Among 16 lanthanum-doped crystals, we look for one that reaches a change in volume per atom of 3.70 %, within 0.30 %, calculating each candidate with PBE in VASP.

For each candidate, the distance to the site's neighbours is already known from earlier calculations:

| candidate | crystal structure | defect | mean distance to neighbours (Å) |
|---|---|---|---|
| BaTi2As2O | P4/mmm | La-doped, cell of 24 atoms | 3.81 |
| KAu4Sn2 | I4/mcm | La-doped, cell of 28 atoms | 3.29 |
| ScIn3O6 | R3 | La-doped, cell of 30 atoms | 2.42 |
| Hf2NbRuO8 | Cmm2 | La-doped, cell of 24 atoms | 2.35 |
| Sr2ZrHfO6 | I4/m | La-doped, cell of 40 atoms | 2.66 |
| ScTaO4 | C2/c | La-doped, cell of 24 atoms | 2.44 |
| Y2MgGe2 | P4/mbm | La-doped, cell of 30 atoms | 3.43 |
| MgZn2O3 | Cmc2_1 | La-doped, cell of 24 atoms | 2.27 |
| CeO2 | fluorite | La-doped, cell of 24 atoms | 2.47 |
| HfO2 | P4_2/nmc | La-doped, +0.75% biaxial strain in the (001) plane, cell of 24 atoms | 2.40 |
| BaTiO3 | R3m | La-doped, −1% biaxial strain in the (0001) plane, cell of 35 atoms | 2.77 |
| Sr5Ca3 | I4/mmm | La-doped, cell of 32 atoms | 4.10 |
| Sr3HfTi2O9 | P4/mmm | La-doped, cell of 30 atoms | 2.78 |
| CaF2 | fluorite | La-doped, cell of 24 atoms | 2.50 |
| SrTiO3 | cubic perovskite | La-doped, cell of 40 atoms | 2.74 |
| Sr2ZrSnO6 | I4/m | La-doped, cell of 30 atoms | 2.70 |

Earlier results for lanthanum-doped crystals guide the search. In these crystals, the change in volume per atom is mostly smaller when the distance to the site's neighbours is larger.

For La-doped BaTi2As2O, the first candidate, the calculated change in volume per atom is -3.07 %. Since the value is too low, we choose La-doped CaF2, with a smaller distance to the site's neighbours of 2.50 Å. The calculation gives 3.69 %. So the search ends here, with the crystal it looks for.